At which pressure does the Fermi velocity of TiMo (Cmmm) come to 5.58 ×10⁵ m/s, within 0.03 ×10⁵ m/s? We answered this with LDA calculations in SIESTA. Only 0, 4, 8, 12 and 16 GPa are available as settings for the runs.

At 4 GPa, the result is 5.08 ×10⁵ m/s. Too low. The next run, at 0 GPa, shows which way to go: it gives 4.91 ×10⁵ m/s. The linear estimate is 15.8 GPa. The nearest setting we can use is 16 GPa. It gives 5.60 ×10⁵ m/s. The search stops here, since the result matches 5.58 ×10⁵ m/s within the tolerance.

The table summarizes the runs described above in chronological order.

\begin{tabular}{lr}
\hline
pressure (GPa) & mean Fermi velocity (×10⁵ m/s) \\
\hline
4 & 5.08 \\
0 & 4.91 \\
16 & 5.60 \\
\hline
\end{tabular}